**Matching a target band gap within crystals that contain hafnium**

Which of 11 crystals that contain hafnium has a band gap of 0.448 eV, within 0.090 eV? Band gap is calculated one candidate at a time with r2SCAN+rVV10 in VASP 6.6.1. Geometries come from an earlier relaxation with PBE+D3(BJ).

Candidates and their known mean atomic mass:

```
candidate            mean atomic mass (u)
HfTeSe (P-3m1)                     128.35
HfSn2S6 (R-3)                       67.59
Hf5Se4S6 (P3m1)                     93.38
ZrHfS4 (P-3m1)                      66.33
HfSnP2I2 (Pm)                      102.16
Hf2Te3Se (P3m1)                    136.46
Hf2Se3S (Cm)                       104.33
HfTiO4 (P-3m1)                      48.39
ZrHfBr2N2 (Pmm2)                    76.26
Hf2TiS6 (P-3m1)                     66.36
HfGeSn3Se5S5 (P3m1)                 77.49
```

In earlier results for crystals that contain hafnium, the band gap is mostly smaller when the mean atomic mass is higher. This is used to pick candidates.

The first candidate, HfTeSe, gives 0.000 eV. That is too low, so the next candidate has a lower mean atomic mass: HfSnP2I2, with 102.16 u. It gives 0.000 eV. The value lies below the target, and a candidate with a lower mean atomic mass is taken: Hf5Se4S6 (93.38 u), which gives 0.453 eV. This is the crystal sought, found after three runs.